Which of 9 films that contain oxygen has an electron affinity of 5.32 eV, to within 0.07 eV? To answer this, candidates are calculated one after another with PBEsol, using GPAW with local orbitals. All calculations start from structures that had previously been relaxed with PBE. The candidates and their band gaps, as known from earlier calculations, are summarised below.

```
candidate        crystal structure                    film  band gap (eV)
SiO2(0001)                       –   7 Å, O at the surface            3.7
Si2SO3(0001)                     –   7 Å, S at the surface            2.9
Si2SeO3(0001)                    –  7 Å, Se at the surface            2.5
TiO2(100)                     C2/m                  11.7 Å            2.7
ZnO(10-10)                wurtzite                  11.4 Å            0.9
Zr3Ti3S4O8(001)                  –   8 Å, S at the surface            1.3
Si2N2O(010)                 Cmc2_1                   5.5 Å            2.8
HfTiO4(010)                 P2_1/m                   5.5 Å            3.5
ZrTiO4(001)                      –   8 Å, O at the surface            2.3
```

Within films that contain oxygen, earlier results suggest that the electron affinity is mostly smaller where the band gap is larger. The candidates are chosen with this in mind.

The search started from HfTiO4(010), for which the calculated electron affinity is 3.92 eV. As the value is too low, the search moved to a smaller band gap, taking Zr3Ti3S4O8(001) (1.3 eV). The outcome was 5.51 eV. As the value is too high, the search moved to a larger band gap, taking ZrTiO4(001) (2.3 eV). The outcome was 3.95 eV. After three runs, the search is closed without a suitable crystal. The results obtained, read together with the guiding rule, place the required band gap between 1.3 eV and 2.3 eV. No untried candidate lies within these bounds. The nearest value recorded was 5.51 eV, for Zr3Ti3S4O8(001).